To find the share of Mo replaced by In at which Mo (bcc) has a lattice parameter a of 3.316 Å (within 0.030 Å), I did a series of PET-OMat-S runs with UPET 0.3.1. The set-up only allows runs at 0, 12.5, 50, 87.5 and 100 %, so I can't check any intermediate values.

I started at 0 %, which gave 3.161 Å.

The first run used a setting at one end of the range, and its result was too low. That leaves only the settings on one side, so I tried 50 % next, which gave 3.312 Å.

That falls within the tolerance, so no further runs were needed.